Finding the share of Al replaced by In that gives AlBN2 (P3m1) a chosen density

For AlBN2 (P3m1), we look for the share of Al replaced by In that gives a density of 3.749 g/cm³, to within 0.200 g/cm³. Each run is a PBEsol calculation in ABINIT. The choice is restricted to 0, 33.3, 66.7 and 100 %, since these are the only settings at which a run can be made.

Starting at 33.3 %, we find 4.439 g/cm³. We are above the target, and one run cannot show the way. A second run, at 66.7 %, gives 5.359 g/cm³. A straight line through the last two runs reaches the target at about 8 %. The nearest setting available is 0 %, which gives 3.329 g/cm³. The target of 3.749 g/cm³ lies between the results for 0 % and 33.3 %, two neighbouring settings, but neither result is within the tolerance. The closer of the two is 0 %, with 3.329 g/cm³. A straight line between the two results reaches the target at about 13 %.

To keep track of the procedure, the table below shows every run in turn, from the first to the last.

```
share replaced (%)	density (g/cm³)
33.3	4.439
66.7	5.359
0	3.329
```